This entry searches 10 crystals of space group P4/mmm for one with a formation energy of -3.16 eV/atom, within 0.10 eV/atom. Each candidate is calculated in turn with r2SCAN in VASP. Earlier calculations already give the mean nearest-neighbour distance for every candidate, as listed here.

\begin{tabular}{lr}
\hline
candidate & mean nearest-neighbour distance (Å) \\
\hline
TaAl6W & 2.70 \\
ScTaSn2O6 & 2.14 \\
Zr3GeO8 & 2.17 \\
LaTiAl2O6 & 1.97 \\
Ca6SiSnO2 & 2.58 \\
CsPbICl2 & 3.15 \\
HgPt & 2.89 \\
ZrGeN2 & 2.29 \\
LaInN2 & 2.49 \\
Sn2TeS & 3.06 \\
\hline
\end{tabular}

The choice here is guided by earlier results for crystals of space group P4/mmm, where a larger mean nearest-neighbour distance has mostly come with a higher formation energy.

A first calculation for ScTaSn2O6 yields a formation energy of -2.41 eV/atom. Too high. Moving to a smaller mean nearest-neighbour distance, the next choice is LaTiAl2O6 (1.97 Å), which yields -3.14 eV/atom. That is close enough to -3.16 eV/atom, which makes this the crystal the search was after.